Calculations with PBEsol in VASP are used to find the biaxial strain in the (001) plane at which the density of LiCl (rock salt) comes to 2.174 g/cm³, allowing a deviation of 0.006 g/cm³. Only the settings -2, -1, 0, +1 and +2 % are accessible to calculation.

A first calculation at -1 % yields 2.202 g/cm³. The next run uses +1 % and gives 2.143 g/cm³. This setting was chosen because the value so far was too high, and stretching a crystal usually lowers its density.

According to a straight line through the last two points, the target lies at about -0.1 %. Of the available settings, 0 % is nearest. It yields 2.172 g/cm³. It agrees with the target of 2.174 g/cm³ within the tolerance, which concludes the search.